Here the task was to find, among 8 crystals of four elements, a crystal with a minimum direct gap of 0.39 eV (tolerance 0.03 eV). We worked through them one by one with PBEsol calculations in GPAW. The geometries came from an earlier relaxation with rev-vdW-DF2. We already had the mean atomic mass for each candidate, as the table below shows.

| candidate | mean atomic mass (u) |
|---|---|
| PdPtSe3S (P2_1) | 95.1 |
| ZnPbSeS (P3m1) | 95.9 |
| Ga4TeSe2S (Cm) | 74.6 |
| GeBi3SbSe7 (P3m1) | 114.5 |
| W3MoTe2Se6 (P-6m2) | 114.7 |
| MgPbSeS (P-6m2) | 85.6 |
| Ge2BiSbSe5 (P3m1) | 96.8 |
| WMoTe3S (P3m1) | 115.8 |

We relied on a trend from earlier results for crystals of four elements: a higher mean atomic mass mostly came with a smaller minimum direct gap. Our first calculation was for Ge2BiSbSe5 and gave a minimum direct gap of 0.15 eV. That was too low, so the next crystal had a lower mean atomic mass. It was MgPbSeS, with 85.6 u, and it gave 1.65 eV. Joining the last two results with a straight line, we put the target at a mean atomic mass of roughly 95.0 u. We took PdPtSe3S, the closest one left at 95.1 u, and got 0.65 eV. A straight line through the last two results put the target at a mean atomic mass of about 97.6 u. Of the crystals left, ZnPbSeS came nearest, with 95.9 u, and it gave 0.43 eV. The search came up empty. What we had computed, together with the rule behind the search, put the wanted mean atomic mass between 95.9 u and 96.8 u. When we went through the candidates not yet tried, none of them had a mean atomic mass in that interval. Our closest result was 0.43 eV, for ZnPbSeS.